### Screening films with (001) faces for a set value of ionisation energy

Candidates from a set of 14 films with (001) faces are calculated in turn, with PW91 in SIESTA, until one has an ionisation energy within 0.2 eV of 7.4 eV. Relaxation of the structures was done separately, with PBEsol, before the present calculations.

Earlier calculations give the band gap for every candidate. The values are as follows.

```
candidate       crystal structure                    film  band gap (eV)
HfO2(001)                  P2_1/c                   5.2 Å           4.29
LiAlO2(001)              P4_12_12                   6.3 Å           3.93
AlInSi2O7(001)                  –  9 Å, In at the surface           2.19
MnO2(001)                    Pnma                   7.0 Å           0.50
MgGeO3(001)                  C2/c                  10.2 Å           2.60
SiGeO4(001)                P2_1/c                   9.4 Å           2.39
ScAlSi2O7(001)                  –  9 Å, Sc at the surface           2.72
TiO2(001)                    C2/m                  12.5 Å           2.54
Pb2P2S7(001)                   C2                  14.6 Å           1.78
NaClO4(001)                  Cmcm                   7.1 Å           5.81
K3SbS4(001)                 I-43m                  19.2 Å           2.14
HfSO(001)                   P2_13                   8.5 Å           2.13
OsSe2(001)                   Pa-3                   8.9 Å           0.26
ScN(001)                rock salt                   4.5 Å           0.46
```

Among films with (001) faces, a larger band gap has mostly gone with a higher ionisation energy in earlier results. The choice of candidates follows this.

HfO2(001) is calculated first and gives an ionisation energy of 7.0 eV.

The value lies below the target. Next comes NaClO4(001), which has a larger band gap, namely 5.81 eV, and gives 7.4 eV.

The target was 7.4 eV. This crystal meets it within the tolerance, so the search stops here.